# The maximum zone-centre phonon frequency without LO shift of crystals of four elements compared with a target value

Among 11 crystals of four elements, the question is which has a maximum zone-centre phonon frequency without LO shift of 827.3 cm⁻¹, within 20.0 cm⁻¹. To answer it, candidates are calculated in turn with MACE-MPA-0 in MACE. The following table gives the known mean atomic mass of every candidate.

```
candidate,mean atomic mass (u)
La2YSc3O9 (P4/mmm),43.0
Al3In2As4N (Cm),62.4
Pb6TeSe2S3 (P4/mmm),135.4
Ta4NbV3C4 (Pm),84.8
Zr3Al3Cu2Pd (P-62m),65.3
ScZnTlC2 (P-4m2),67.7
YSc3InN5 (Imm2),40.9
SiGeSn2O8 (I-4),38.8
LaFePtSn2 (I-4m2),125.5
BaZr2PbO6 (I4mm),62.3
LaYMgO4 (I4mm),45.2
```

Within crystals of four elements, the maximum zone-centre phonon frequency without LO shift has mostly been lower where the mean atomic mass is higher, according to earlier results. This rule, limited to crystals of four elements, steers the choice of candidates. The search starts with LaFePtSn2, which gives 181.0 cm⁻¹. Because this is too low, we try SiGeSn2O8, which has a lower mean atomic mass (38.8 u), and obtain 822.3 cm⁻¹. The search ends with this crystal, after two runs.